Calculations with PBEsol in GPAW, one candidate at a time, are to find which of 11 crystals of space group C2/m has a formation energy of −0.6386 eV/atom within 0.0700 eV/atom. The mean nearest-neighbour distance of each candidate, known from earlier calculations, is listed below.

```
candidate  mean nearest-neighbour distance (Å)
Ni3Cu4                                    2.46
Al3Cu                                     2.66
TaAl6W                                    2.69
Sr2ZnTeO6                                 2.06
VW2Si4Ge2                                 2.58
Nb2Mo3                                    2.70
Al6Ag                                     2.76
WSnTe3Se                                  2.68
Sr2PtTeO6                                 2.05
TiTa3C2                                   2.16
Ta5MoC6                                   2.20
```

Among crystals of space group C2/m, a larger mean nearest-neighbour distance has mostly come with a higher formation energy in earlier results, which guides the selection. The calculation for WSnTe3Se, taken first, yields −0.0640 eV/atom. Since the result lies above the target, the next candidate should have a smaller mean nearest-neighbour distance. The choice is Ni3Cu4 (2.46 Å), giving 0.0286 eV/atom. Against expectation from the mean nearest-neighbour distance, the result for Ni3Cu4 lies further from the target. Further candidates follow. Since the result is too high, Ta5MoC6 is taken next, with its smaller mean nearest-neighbour distance of 2.20 Å. It gives −0.5487 eV/atom. A straight line through the two latest results suggests a mean nearest-neighbour distance near 2.16 Å. The remaining crystal closest to it is TiTa3C2 (2.16 Å), with a result of −0.6570 eV/atom. This crystal is therefore the one sought, found after four runs.